The aim is to find, among 10 crystals of three elements, a crystal whose maximum zone-centre phonon frequency without LO shift is 368.2 cm⁻¹ within 40.0 cm⁻¹. Each candidate is calculated in turn with PBE+D4 in CP2K 2026.2.

The mean atomic mass is available for all candidates and appears in the following table.

| candidate | structure | mean atomic mass (u) |
|---|---|---|
| In5As4P | R3m | 90.5 |
| AlAgSe2 | I-42d | 73.2 |
| CaCdI4 | P2/m | 110.0 |
| B4PN3 | Imm2 | 14.5 |
| GaIn2As3 | I-4m2 | 87.4 |
| InCuSe2 | I-42d | 84.1 |
| In3AsP2 | Imm2 | 80.2 |
| AlBN2 | P-6m2 | 16.5 |
| CuHgBr2 | P-4m2 | 106.0 |
| In2SeS | P-6m2 | 85.2 |

We rely on a trend found in earlier results for crystals of three elements. A higher mean atomic mass there mostly comes with a lower maximum zone-centre phonon frequency without LO shift. This trend informs which candidate to try.

Candidate 1 is GaIn2As3. Its maximum zone-centre phonon frequency without LO shift is 237.5 cm⁻¹. Too low a result calls for a lower mean atomic mass. The candidate In3AsP2, at 80.2 u, gives 325.4 cm⁻¹. A straight line through the last two results puts the target at a mean atomic mass of about 76.7 u. Of the remaining candidates, AlAgSe2 comes nearest, with 73.2 u. It gives 360.1 cm⁻¹. This value is within the tolerance. The search ends with this crystal, after three runs.